Which of 9 crystals of space group P3m1 that contain phosphorus has an elastic constant C13 of 32.31 GPa, within 0.30 GPa? The elastic constant C13 is calculated for one candidate at a time with r2SCAN in GPAW 26.7.0.

The table below lists the mean nearest-neighbour distance of each candidate, as known from earlier calculations.

<table>
<tr><th>candidate</th><th>mean nearest-neighbour distance (Å)</th></tr>
<tr><td>In3SbP2</td><td>2.60</td></tr>
<tr><td>Ga2BP3</td><td>2.17</td></tr>
<tr><td>Ga3SbP2</td><td>2.43</td></tr>
<tr><td>Al3SbP2</td><td>2.42</td></tr>
<tr><td>Ga3As2P</td><td>2.41</td></tr>
<tr><td>AlInAsP</td><td>2.48</td></tr>
<tr><td>AlGaInP3</td><td>2.39</td></tr>
<tr><td>AlGa2SbP2</td><td>2.42</td></tr>
<tr><td>Ga3InAsP3</td><td>2.41</td></tr>
</table>

Among crystals of space group P3m1 that contain phosphorus, a larger mean nearest-neighbour distance has in earlier results mostly gone together with a lower elastic constant C13. The search draws on this tendency.

1. For Ga2BP3, the first candidate, the calculation yields 51.27 GPa.
2. The value lies above the target. A larger mean nearest-neighbour distance is called for, and In3SbP2, at 2.60 Å, gives 32.52 GPa.

This value is close enough to the target of 32.31 GPa. The search among the crystals ends here.